I looked for the biaxial strain in the (001) plane at which the minimum direct gap of BAs (zinc blende) reaches 3.15 eV, within 0.04 eV, by calculating it with PBEsol in Quantum ESPRESSO 7.5. Only 0, +1, +2 and +3 % can be used as settings.

At +2 %, the first calculation yields 2.91 eV. The value is too low. Since one run alone does not indicate the direction, I tried +3 % next and obtained 2.75 eV. The last step went in the wrong direction, so I moved to the other side, to 0 %. It gives 3.26 eV. A linear estimate from the last two points gives about +0.6 %, so I chose the nearest available setting, +1 %. This yields 3.08 eV. Since the target of 3.15 eV lies between the results of the adjacent settings 0 % and +1 %, and neither is within the tolerance, the search stops here without a match. I take +1 % as the closest setting (3.08 eV). A linear estimate puts the target at about +0.6 %.